Among 13 crystals that contain tantalum, we look for a density of states near the Fermi level of 0.471 states/eV per atom within 0.020 states/eV per atom, running r2SCAN calculations in VASP for one candidate at a time. All structures have already been relaxed with PBEsol, and we use them as they are. We already know the mean atomic mass of all candidates, as the following table shows.

| candidate | mean atomic mass (u) |
|---|---|
| HfTaSi (Ima2) | 129 |
| HfTa3C4 (P4/mmm) | 96 |
| Ta5Nb (P2/m) | 166 |
| Sr2TiTaO6 (P4/mmm) | 50 |
| TaAl2 (P6_222) | 78 |
| TaNbN2 (Pmm2) | 75 |
| ZrTiTa2Si4 (Pmmm) | 77 |
| TaWO5 (Amm2) | 64 |
| TaTeO (Pmn2_1) | 108 |
| Ta2WMo2 (C2/m) | 148 |
| Ta3GeN (Cmcm) | 126 |
| Ta6CN2 (P312) | 125 |
| HfTaC2 (P4/mmm) | 96 |

For crystals that contain tantalum, earlier results show that the density of states near the Fermi level mostly rises with the mean atomic mass, with a higher mean atomic mass giving a higher density of states near the Fermi level. This steers the search.

The search begins with HfTa3C4. Its density of states near the Fermi level is 0.290 states/eV per atom. The last value lies below the target, so the next candidate needs a higher mean atomic mass. We choose Ta6CN2 (125 u), which gives 0.277 states/eV per atom. For Ta6CN2, the value moves the wrong way despite its mean atomic mass. So mean atomic mass is not the only factor, and the search continues. To bring the value up, we take Ta5Nb, a crystal with a higher mean atomic mass of 166 u. The result is 1.226 states/eV per atom. By linear estimate from the last two results, the target lies near a mean atomic mass of 133 u. The closest remaining candidate, HfTaSi at 129 u, gives 0.491 states/eV per atom. This crystal meets the criterion, and the search closes.